## Target density among crystals that contain tin

This record asks which of 16 crystals that contain tin has a density of 5.426 g/cm³, to within 0.090 g/cm³. The density is calculated for one candidate at a time with rVV10 in the unnamed code.

The mean atomic mass of each candidate is already known and is listed below.

```
candidate,structure,mean atomic mass (u)
Ti3GeSnC3,P3m1,46.37
MgGe2SnO4,P4mm,44.03
SnPbCl4,P4/nmm,77.95
Ge7SnO8,Cm,47.19
HfSnTe2Se2,P3m1,118.39
SnPbTeSe,Pm,133.12
GeSn5C4,R3m,71.42
Pt2ReSnS8,Cm,79.30
Sn2Te5SeC,P3m1,107.38
PtSn3Se8,P-3m1,98.58
V2Sn2TeSeS6,P3m1,61.52
HfSnSeS3,P3m1,78.73
ScNbSn2F6,Amm2,48.93
SnS,zinc blende,75.38
Ge2SnPbSe2S2,Pm,86.65
MgGeSn2O4,Pm,49.79
```

Among crystals that contain tin, a higher mean atomic mass has mostly gone with a higher density in earlier results. The search used this as a guide.

Starting with Pt2ReSnS8, the calculated density is 6.371 g/cm³. With the result too high, the next choice is MgGeSn2O4, which has a lower mean atomic mass (49.79 u). The calculation gives 4.715 g/cm³. Taking the last two results as points on a straight line places the target at a mean atomic mass near 62.46 u. With 61.52 u, V2Sn2TeSeS6 is the nearest remaining candidate. It gives 4.482 g/cm³. Contrary to the rule of thumb, V2Sn2TeSeS6 ended up further from the target. Evidently mean atomic mass is not all that counts. The search goes on. With the result too low, the next choice is HfSnSeS3, which has a higher mean atomic mass (78.73 u). The calculation gives 5.425 g/cm³. As this is close enough to the target of 5.426 g/cm³, no further crystals were examined.